Choice of biaxial strain in the (0001) plane for a required mean nearest-neighbour distance in Al2O3 (R-3)

We need the biaxial strain in the (0001) plane that brings the mean nearest-neighbour distance of Al2O3 (R-3) to 1.81 Å, within 0.01 Å. Runs are made with SevenNet-0 in SevenNet. The calculations cover -4.5, -3, -1.5 and 0 %. No other settings are available.

At -1.5 %, the first calculation gives 1.84 Å. The value so far is too high. Since stretching a crystal usually moves its atoms apart, the next setting is -3 %. It gives 1.83 Å. Moving the right way, but not yet there. Next run: -4.5 %. It gives 1.81 Å. This falls within the tolerance, and the search is done.

For reference, each run is listed below in sequence.

| strain (%) | mean nearest-neighbour distance (Å) |
|---|---|
| -1.5 | 1.84 |
| -3 | 1.83 |
| -4.5 | 1.81 |